Using UPET 0.3.1 with PET-OMat-S, I determine which of 11 crystals of four elements has an elastic constant C11 of 236 GPa, to within 10 GPa, by calculating one candidate after another.

Before starting, I collect the known volume per atom of each candidate from earlier calculations in a table.

| candidate | structure | volume per atom (Å³) |
|---|---|---|
| YSc2Al2N5 | R-3m | 10.908 |
| TiWCN | P3 | 10.909 |
| Ti2MnPbO6 | R3 | 12.103 |
| ZrTiMoN3 | P3m1 | 10.585 |
| AlFeNiPt | F-43m | 13.243 |
| HfTiNbN3 | I4mm | 10.916 |
| TiSi4GeN8 | I-4 | 10.576 |
| Li4In2CoCu | R3m | 15.302 |
| Sc2TaNbN4 | P-6m2 | 10.941 |
| Zr2Fe8WMo | P3m1 | 13.238 |
| SrGaCO2 | P4/mmm | 13.415 |

For crystals of four elements, earlier results show the volume per atom and the elastic constant C11 mostly moving in opposite directions: a larger volume per atom, a lower elastic constant C11. I choose the candidates with this in mind. For the first candidate, ZrTiMoN3, the result is 368 GPa. With the result above the target, I go to a larger volume per atom and calculate Ti2MnPbO6 (12.103 Å³). It gives 238 GPa. This crystal is the one I was looking for, so the search ends here.